Search for a target maximum zone-centre phonon frequency without LO shift among crystals that contain silicon

We sought the crystal among 13 crystals that contain silicon whose maximum zone-centre phonon frequency without LO shift is 1049.1 cm⁻¹, within 30.0 cm⁻¹. The maximum zone-centre phonon frequency without LO shift was calculated for one candidate at a time with vdW-DF-cx in SIESTA. Previous calculations give the volume per atom of all candidates. They are summarised in the table that follows.

```
candidate	volume per atom (Å³)
NaAlSi (P4/nmm)	20.9
LaFeSi (P4/nmm)	19.3
HfNiSi (half-Heusler)	15.9
In2Si (antifluorite)	25.4
HfSiTe (P4/nmm)	21.7
HfSiO4 (I4_1/amd)	10.8
Si3N4 (P6_3/m)	10.6
Si7Ge (P-4m2)	21.0
ZrVSi2 (Immm)	15.6
MgIr2Si (Heusler)	13.5
Si7Sn (P-4m2)	22.2
ZnSiN2 (P-6m2)	11.6
CaSiF6 (Fm-3m)	15.6
```

For crystals that contain silicon, earlier results indicate that the maximum zone-centre phonon frequency without LO shift is mostly lower where the volume per atom is larger. The choice of candidates follows this trend.

We started with ZrVSi2, which gave 376.6 cm⁻¹. With the result below the target, we turned to Si3N4, whose volume per atom of 10.6 Å³ is smaller. It yielded 1033.9 cm⁻¹. It is therefore the crystal that was looked for. The search required two runs.